The question addressed here is at which strain along [1-100] under uniaxial stress the uniaxial stress of ScVBr6 (P-31m) reaches -0.6 GPa, within 0.1 GPa, and calculations with VASP 6.6.1 at the rVV10 level are used to answer it. Only the settings -2, -1, +1 and +2 % are accessible to the calculations, which restricts the comparison to these points.

The opening run is made at +2 % and returns 0.4 GPa.

The result so far was too high, and since more stretching needs more tensile stress, the next run used +1 %, which gave 0.2 GPa.

A linear estimate based on the two latest runs gives roughly -3.0 %, and the calculation at the closest available setting, -2 %, returns -0.6 GPa.

This lies within the tolerance, and the search ended there.